Following the maximum zone-centre vibration frequency of Fe3Co5 (Amm2) as the share of Co replaced by Ni changes, up to the target value

Using EAM in LAMMPS 22 Jul 2025, we look for the share of Co replaced by Ni that brings the maximum zone-centre vibration frequency of Fe3Co5 (Amm2) to 305 cm⁻¹, within 1 cm⁻¹. What we have to work with is a fixed set of settings, namely 20, 60, 80 and 100 %.

Our opening run at 80 % yields 297 cm⁻¹. Too low, but one run alone doesn't show the direction, so we try 60 % next and get 300 cm⁻¹. A straight line through the last two runs reaches the target at about 27 %. The nearest setting we can use is 20 %, and it gives 305 cm⁻¹. That is close enough, and with three runs made the search is finished.